**Finding the biaxial strain in the (001) plane that gives HfTiB2 (Pmc2_1) a chosen volume per atom**

This protocol describes a search for the biaxial strain in the (001) plane at which the volume per atom of HfTiB2 (Pmc2_1) equals 11.170 Å³ within 0.050 Å³. All runs use PBEsol in VASP 6.6.1. For this question, only the settings -4.5, -3, -1.5 and 0 % are open to us in the runs.

We start at 0 % and obtain 11.584 Å³. Known from physics: stretching a crystal usually gives it more volume. With the current value too high, the search moves to −3 % and obtains 11.083 Å³. Since the results at −3 % and 0 % bracket the target, the next run is at −1.5 %, in between. Result: 11.332 Å³. Since −3 % and −1.5 % are adjacent settings and their results lie on opposite sides of the target of 11.170 Å³, the search cannot go further. Neither is close enough. Of the two, −3 % comes nearer, giving 11.083 Å³. Drawing a straight line between the two results, the target would lie at about −2.5 %.

The following table summarises the runs in the sequence in which they were performed.

| strain (%) | volume per atom (Å³) |
|---|---|
| 0 | 11.584 |
| −3 | 11.083 |
| −1.5 | 11.332 |